Finding the strain along [010] under uniaxial stress that gives TiTa2NbC4 (P2/m) the wanted density

The question here is at which strain along [010] under uniaxial stress the density of TiTa2NbC4 (P2/m) reaches 10.480 g/cm³, within 0.008 g/cm³. I answer it with calculations using MACE-MPA-0 in MACE 0.3.16. The calculations can be set up at -1.6, -0.8, 0, +0.8 and +1.6 %, and at no other settings.

First run: at 0 %, the value is 10.403 g/cm³.

So far the result is too low. It is known that stretching a crystal usually lowers its density. That points to -0.8 % as the next setting, and it gives 10.444 g/cm³.

From the last two runs, a linear estimate gives -1.50 %. The closest setting available is -1.6 %, and it gives 10.485 g/cm³.

The target of 10.480 g/cm³ is now met within the tolerance, so the search ends after three runs.

For reference, here are all of these runs in the order they were carried out.

```
strain (%)  density (g/cm³)
0                    10.403
-0.8                 10.444
-1.6                 10.485
```